Biaxial strain in the (001) plane as a means to set the minimum direct gap of Si2Ge (Cm)

The aim here is to find the biaxial strain in the (001) plane that gives Si2Ge (Cm) a minimum direct gap of 1.110 eV, within 0.005 eV. All runs use HSE06@PBE, in GPAW 26.7.0. All structures had first been relaxed with PBEsol. Runs are available only at -0.75, 0, +0.75 and +1.5 %.

At 0 %, the first run gives 1.185 eV.
This lies above the target. To find the direction, a second run is made at -0.75 %. The result is 1.207 eV.
Moving this way made the value worse. So +1.5 %, on the other side, is tried next. It gives 1.108 eV.
This meets the target of 1.110 eV within the tolerance. The search is complete.